The in-plane stress of HfN (rock salt) as a function of the biaxial strain in the (001) plane

The task is to find the biaxial strain in the (001) plane that brings the in-plane stress of HfN (rock salt) to −13.472 GPa, within 2.000 GPa. Each run is a calculation with LDA in VASP. The choice of setting is limited. A run can be made at -3, -1.5, +1.5 and +3 % only.

A first calculation at −3 % yields −28.125 GPa. The current value is too low. We recall that more stretching needs more tensile stress. This points to +1.5 % as the next setting, and the calculation gives 10.311 GPa. The last two runs define a straight line. It meets the target at roughly −1.3 %. The closest setting available is −1.5 %, with a result of −12.696 GPa. The target of −13.472 GPa is thus met. The search required three runs.